### Debye temperature as a selection criterion within crystals that contain copper

Among 8 crystals that contain copper, which has a Debye temperature of 223.5 K, within 6.0 K? To find out, we calculated the Debye temperature of one candidate at a time with PET-MAD-S 1.6 in UPET.

We list below the mean atomic mass of all candidates, which is known beforehand.

```
candidate           mean atomic mass (u)
Zn2Cu2SiSn3P8 (C2)                  55.6
InCuSn2P4 (I-4)                     67.5
Cu2AgPt (Pmm2)                     107.5
AlCu2Pt (P-3m1)                     87.3
CuAu3Bi4 (P2/m)                    186.3
Cu2AgSn (Pm)                        88.4
TaAl6Cu (P4/mmm)                    50.8
Cu3SbTe4 (C2/m)                    102.8
```

The choice is guided by earlier results for crystals that contain copper: those with a higher mean atomic mass mostly have a lower Debye temperature.

We started with InCuSn2P4, which gives 304.4 K. Too high a value calls for a higher mean atomic mass. The next candidate is Cu3SbTe4, at 102.8 u, and it gives 190.1 K. Fitting a straight line to the last two results gives a mean atomic mass of about 92.5 u for the target. The next candidate is Cu2AgSn (88.4 u), the nearest one remaining, which gives 237.1 K. The search did not yield a suitable crystal for the target of 223.5 K. Based on the values obtained and the rule used to choose candidates, such a crystal should have a mean atomic mass between 88.4 u and 102.8 u. There is no untried candidate in this range. The nearest value was that of Cu2AgSn, 237.1 K.